In this part I wanted to find out at which share of Te replaced by Bi the lattice parameter a of MgZnCd2Te4 (I-4) reaches 6.366 Å, within 0.001 Å. To answer this I ran calculations with PBEsol in VASP 6.6.1. The settings available to me were 0, 6.25, 12.5 and 25 %, and no others.

I began with a run at 12.5 %, which gave 6.304 Å. The first result was too low. To see which direction would bring it up, I also calculated at 0 % and got 6.368 Å.

The target lay between the results at 0 % and 12.5 %, so I tried 6.25 %, which lies between them. It gave 6.366 Å. I reached the target at 6.25 % with a value of 6.366 Å, after three runs.